The question addressed is which of 10 crystals that contain aluminium reaches a mean nearest-neighbour distance of 2.47 Å, within 0.04 Å. The mean nearest-neighbour distance is obtained candidate by candidate from MACE-MPA-0 calculations in MACE.

The mean atomic mass of each candidate is already known and is listed below.

\begin{tabular}{lr}
\hline
candidate & mean atomic mass (u) \\
\hline
Sc5MnAl2C2 (I4/mmm) & 35.77 \\
AlCoMo (P31m) & 60.62 \\
CdAl2O4 (R3m) & 32.91 \\
Al3In3B2N8 (P3m1) & 34.94 \\
ScNbAlGaSb2 (Cm) & 79.68 \\
Al2Ga2As3N (Cm) & 54.02 \\
LiAlO2 (P3m1) & 16.48 \\
Al2Co2Cu (P3m1) & 47.08 \\
YAlGe (Cmcm) & 62.84 \\
Al3Cu2Pt (Fmm2) & 67.19 \\
\hline
\end{tabular}

In earlier results for crystals that contain aluminium, the crystals with a higher mean atomic mass mostly also have a larger mean nearest-neighbour distance. The search makes use of this.

The search begins with YAlGe, which gives 2.79 Å. This is too high, so a crystal with a lower mean atomic mass is taken next. The choice is Al2Ga2As3N, with a mean atomic mass of 54.02 u, and it gives 2.17 Å. Drawing a straight line through the two most recent results, one expects the target at a mean atomic mass of roughly 58.29 u. Among those left, AlCoMo (60.62 u) is nearest, and its result is 2.45 Å. This crystal therefore meets the target of 2.47 Å, and the search concludes after three runs.